The goal is a band gap of 0.588 eV for Al3GaSb4 (R3m), with a tolerance of 0.020 eV. We vary the biaxial strain in the (0001) plane and calculate each case with PBE in VASP. The available settings are limited to -1.5, -0.75, 0, +0.75 and +1.5 %. Other settings cannot be computed.

A first calculation at +0.75 % gives 0.337 eV. That is too low. One run does not show which way to go, so a second run follows at -0.75 %. It gives 0.537 eV. That step brought us closer but did not reach the target. We go on to -1.5 % and obtain 0.596 eV. This is within the tolerance of the target, so the search ends after three runs. If we interpolate between the runs, 0.588 eV is reached exactly at roughly -1.398 %.